Using VASP 6.6.1 with PBE, we determined which biaxial strain in its plane brings the ionisation energy of SnSO4 (single layer) to 7.94 eV, allowing a deviation of 0.01 eV. All calculations used structures that had been relaxed beforehand with PBEsol. Runs are available at -1, -0.5, 0, +0.5 and +1 % and at no other settings.

We began at +1 %, which yields 7.91 eV.

Since the first run was made at an extreme setting and the value obtained was too low, the remaining settings all lie on one side. Of these, +0.5 % is the next, and it gives 7.94 eV.

With the target of 7.94 eV now matched within the tolerance, the search ends after two runs.